The volume per atom of Tl (hcp) should come to 27.90 Å³, within 0.06 Å³. The question is which uniaxial strain along x achieves this, and PBEsol calculations in the unnamed plane-wave code settle it. The calculations could be run only at -3, -2.5, -2, -1.5, -0.5, 0, +0.5, +1, +1.5, +2, +2.5 and +3 %.

We start at 0 %. The result is 28.63 Å³. The result is too high. Basic physics says that stretching a crystal usually gives it more volume. This makes -0.5 % the sensible next setting. It returns 28.48 Å³.

Following a straight line through the last two points leads to about -2.43 %. The nearest setting on offer is -2.5 %, and it yields 27.91 Å³. It lies within the tolerance of the target. No further run is needed.

The table below lists every run described above, in the order in which it was made.

| strain (%) | volume per atom (Å³) |
|---|---|
| 0 | 28.63 |
| -0.5 | 28.48 |
| -2.5 | 27.91 |